**Searching among crystals that contain manganese for a chosen density**

The task is to pick, from 9 crystals that contain manganese, a crystal with a density of 6.51 g/cm³ within 0.10 g/cm³. We calculate the density with PBE in the unnamed code, one candidate at a time. The candidates and their known mean atomic mass are these:

\begin{tabular}{lrr}
\hline
candidate & structure & mean atomic mass (u) \\
\hline
BaMnBiAs & I4/mmm & 119.04 \\
MnB & Cmcm & 32.87 \\
MnGaInO4 & R3m & 43.35 \\
MnNi2Sn & Heusler & 72.76 \\
MnW & Cmmm & 119.39 \\
NbMnB4 & Pmmm & 31.85 \\
MnB2 & P6/mmm & 25.52 \\
LaMn2Si2 & I4/mmm & 60.99 \\
CaMnBiAs & I4/mmm & 94.73 \\
\hline
\end{tabular}

In earlier results for crystals that contain manganese, the mean atomic mass and the density mostly rise together, those with a higher mean atomic mass having a higher density. We follow this trend in choosing.

The search opens with MnW, whose density is 14.26 g/cm³. The value lies above the target, so the next candidate should have a lower mean atomic mass. We choose MnB2 (25.52 u) and obtain 5.62 g/cm³. Following a straight line through the previous two results leads to a mean atomic mass of about 35.19 u, so the next candidate is MnB, at 32.87 u. It gives 6.57 g/cm³. It matches the target of 6.51 g/cm³, and the search stops with this crystal.